The shear modulus of 13 crystals of space group R3m that contain bismuth is to be calculated with PET-MAD-S 1.6 in UPET, one candidate at a time, until one meets 30.8 GPa within 1.0 GPa. The table below gives the formation energy of each candidate, taken from earlier calculations.

```
candidate    formation energy (eV/atom)
GaInBiAs                         -0.209
Zr2Rh2BiSb                       -0.988
CdSnBiSb                         -0.028
Al8Bi4AsP3                       -0.227
ZnSiBi2                           0.213
SrZrPt2Bi2                       -0.893
GaInBiSb                         -0.110
BaHfBiAs                         -0.979
Bi7As                             0.008
BaHfBiP                          -0.995
TlBiTeSe                         -0.451
In5BiSb3P                        -0.193
Ge2BiSb3Te8                       0.028
```

For crystals of space group R3m that contain bismuth, earlier results indicate that the shear modulus is mostly lower where the formation energy is higher, and the search made use of this. We begin with ZnSiBi2, which gives 19.7 GPa. The result is below the target, so In5BiSb3P, with a lower formation energy of -0.193 eV/atom, is calculated next and gives 21.2 GPa. Since the result lies below the target, we turn to a crystal with a lower formation energy, namely Al8Bi4AsP3 (-0.227 eV/atom), which yields 29.6 GPa. To raise the result, we choose a crystal with a lower formation energy, TlBiTeSe at -0.451 eV/atom, which gives 15.8 GPa. The result for TlBiTeSe runs against the rule of thumb and away from the target, indicating that the formation energy does not fully determine it. The search proceeds. To raise the result, we choose a crystal with a lower formation energy, BaHfBiP at -0.995 eV/atom, which gives 36.7 GPa. From the last two results, a linear estimate suggests a formation energy of about -0.841 eV/atom. Among the remaining crystals, SrZrPt2Bi2 (-0.893 eV/atom) lies nearest and gives 31.2 GPa. Since this result lies within the tolerance, the crystal is the one sought, and no further candidates were needed.